# Dependence of the ionisation energy of Al2InSbAs2 (Imm2) on thickness of a film with (100) faces

Calculations with HSE06, performed in VASP 6.6.1, are used to determine the thickness of a film with (100) faces at which Al2InSbAs2 (Imm2) attains an ionisation energy of 5.32 eV, within 0.01 eV. The structures used here had been relaxed previously with a separate method, r2SCAN. Results may be obtained at 4.2, 6.3, 8.4 and 10.5 Å, but not at intermediate or other settings.

The initial run is made at 4.2 Å and gives 5.59 eV.

At the limit of the range the value obtained was higher than required. The search therefore moves inward to 6.3 Å, for which the calculation gives 5.36 eV.

The direction was correct, though the step was too small. At 10.5 Å, further along, the result is 5.32 eV.

This result lies within the tolerance, and the search ended.